# Candidates with a given longitudinal speed of sound from crystals of two elements

The target is a longitudinal speed of sound of 4.15 km/s, with a tolerance of 0.10 km/s, among 12 crystals of two elements. Each candidate is calculated in turn with r2SCAN in GPAW 26.7.0. Listed below is the volume per atom of the candidates, as found in earlier calculations.

| candidate | volume per atom (Å³) |
|---|---|
| LaBi (rock salt) | 37.00 |
| HfZn (CsCl type) | 17.69 |
| NbCu (P4/mmm) | 14.83 |
| CuBr (rock salt) | 19.32 |
| NbP (I4_1md) | 15.96 |
| LiMg (CsCl type) | 20.31 |
| Au2Bi (cubic Laves) | 21.78 |
| Mg3Sb (Cu3Au type) | 22.40 |
| LiCl (rock salt) | 16.75 |
| InAs (wurtzite) | 28.42 |
| HfCd2 (cubic Laves) | 20.59 |
| YCd (CsCl type) | 25.99 |

Within crystals of two elements, earlier results point to a lower longitudinal speed of sound for those with a larger volume per atom, in most cases. This serves as a guide in the search.

For CuBr, the first candidate, the result is 3.56 km/s. Too low. The search turns to LiCl, whose volume per atom of 16.75 Å³ is smaller, and finds 5.76 km/s. The last two results, joined by a straight line, point to a volume per atom near 18.63 Å³. Next is HfZn, whose volume per atom of 17.69 Å³ is the closest remaining. The result is 4.15 km/s. Here the search is complete. This is the crystal that matches 4.15 km/s.